## Finding the biaxial strain in the (110) plane that gives Sr2TiRuO6 (I4/m) a target volume per atom

The goal is a volume per atom of 12.084 Å³, within 0.020 Å³, for Sr2TiRuO6 (I4/m), and the setting we vary is the biaxial strain in the (110) plane. All runs use PBE in Quantum ESPRESSO. The calculations can only be carried out at -3, -2, -1 and 0 %, so the answer has to come from among these settings.

At 0 %, the first calculation yields 12.237 Å³. Our current value is too high. Physics points the way here: stretching a crystal usually gives it more volume. Following that, we moved to -1 % and obtained 12.074 Å³. This lies within the tolerance of the target, so the search ends here, after two runs. By interpolation between the runs, exactly 12.084 Å³ corresponds to about -0.94 %.